### Setting the maximum zone-centre phonon frequency without LO shift of Co (hcp) through the shear strain between [1-100] and [0001]

At what shear strain between [1-100] and [0001] does the maximum zone-centre phonon frequency without LO shift of Co (hcp) come to 267.34 cm⁻¹, within 0.40 cm⁻¹? The runs below, done with PBEsol in the unnamed plane-wave code, answer this. I should say that runs are possible at 0, +1.5, +3 and +4.5 % and at nothing in between.

The first run was at 0 %, with a result of 265.94 cm⁻¹.

The first run was at one end of the available settings, and its result came out too low. That leaves only the settings on one side, so the next run used +1.5 %, which gives 267.16 cm⁻¹.

That meets the target within the tolerance, so there was no need to go further. In all, the search used two runs.